## A search over the biaxial strain in the (11-20) plane for a chosen volume per atom of Zn3CdSe2S2 (R3m)

This search aims to find the biaxial strain in the (11-20) plane at which Zn3CdSe2S2 (R3m) attains a volume per atom of 22.762 Å³, to within 0.050 Å³, using PBEsol calculations in VASP 6.6.1. Because the runs could be performed only at -1.2, 0, +1.2 and +2.4 %, the search for the wanted value is restricted to these settings.

The first run, at 0 %, gives 22.153 Å³. The value so far was too low. Because stretching a crystal usually gives it more volume, the next run used +1.2 %, which gave 22.467 Å³. The straight line through the two latest points crosses the target at about +2.3 %, and the nearest available setting, +2.4 %, yields 22.796 Å³. That is close enough to the target of 22.762 Å³, and the search is complete after three runs.